The question is which of 13 crystals of space group R3m that contain arsenic has a transverse speed of sound of 2.56 km/s, within 0.08 km/s. I calculate the transverse speed of sound with PET-OMat-S+D3(BJ) in UPET, one candidate at a time.

The candidates and their mean nearest-neighbour distances, taken from earlier calculations, are listed below.

```
candidate	mean nearest-neighbour distance (Å)
Al4GaAs4P	2.42
Ga2In3Sb2As3	2.58
GaInBiAs	2.58
Ga2AsP	2.38
In2AsP	2.58
AlInBiAs	2.58
Cs4CdAsP	3.12
Al2AsP	2.38
In7Sb3As4	2.69
Al3In2SbAs4	2.53
Cd2AsI	2.68
Rb4CdAsP	3.03
Ga4In3As7	2.50
```

Earlier results for crystals of space group R3m that contain arsenic show that those with a larger mean nearest-neighbour distance mostly have a lower transverse speed of sound. This relation guides the choice among the candidates.

The first candidate is Ga2AsP, with a transverse speed of sound of 3.05 km/s.

Above the target, so next comes Al3In2SbAs4, whose mean nearest-neighbour distance is larger at 2.53 Å. It gives 2.54 km/s.

That matches the target of 2.56 km/s, and the search ends after two runs.